Calculations with PBE in the unnamed code are used to find the biaxial strain in the (10-10) plane at which Zr6MnTe2 (P-62m) has an in-plane stress of 4.21 GPa, to within 0.50 GPa. Calculations are available for -3, -1.5, +1.5 and +3 % only.

At -1.5 %, the first run yields -2.69 GPa. So far the value is too low. +1.5 % is tried next, since more stretching needs more tensile stress. It gives 2.37 GPa. From the last two runs, a straight line suggests about +2.6 %. The closest setting available is +3 %, which yields 4.38 GPa. This result lies within the tolerance, so no further runs are made.

The complete sequence of runs is given in the table below.

```
strain (%)	in-plane stress (GPa)
-1.5	-2.69
1.5	2.37
3	4.38
```